Finding the share of W replaced by Ta that gives WSiGe (Cm) the wanted Young's modulus

Which share of W replaced by Ta gives WSiGe (Cm) a Young's modulus of 333 GPa, within 6 GPa? Calculations with MACE-MPA-0 in MACE settle this. The workflow accepts only 0, 25, 50 and 75 % as settings, so the answer has to come from this list.

The first run, at 50 %, gives 321 GPa. Since the value is too low and one point gives no direction, we add a run at 75 %, which yields 283 GPa. The last step moves the result in the wrong direction. We turn back to 0 % and get 383 GPa. The target lies between the results at 0 % and 50 %, so we try 25 %, which lies between them. It gives 352 GPa. The search ends without a match. The neighbouring settings 25 % and 50 % bracket 333 GPa, yet both results miss the tolerance. 50 % comes closest at 321 GPa, and linear interpolation between the two puts the target at about 40 %.